We look for the pressure that brings the mean nearest-neighbour distance of TiGeO4 (F-43m) to 1.7139 Å within 0.0010 Å, using rigid-ion Morse in LAMMPS. Only 0, 1.5, 3, 4.5 and 6 GPa are available as settings for the runs.

A first run at 0 GPa returns 1.7289 Å.

We know that pressure usually brings the atoms closer together. With the current value too high, this points to 3 GPa, which yields 1.7141 Å.

The result meets the target 1.7139 Å within the tolerance, and we stop here after two runs.